At which strain along [001] under uniaxial stress does the uniaxial stress of TiC (rock salt) reach 3.730 GPa, within 0.900 GPa? I answer this question with PBE calculations in VASP. The settings at which I am able to carry out runs are -2, -1, +1 and +2 %.

The first run, at -2 %, gives -10.302 GPa.

My result is too low at this point. Since more stretching needs more tensile stress, the next setting should be -1 %. It gives -4.854 GPa.

Fitting a straight line through the two latest runs, I estimate +0.6 %. At +1 %, the closest setting available, the value is 4.359 GPa.

This result lies within the tolerance of the target value, so no further run is needed.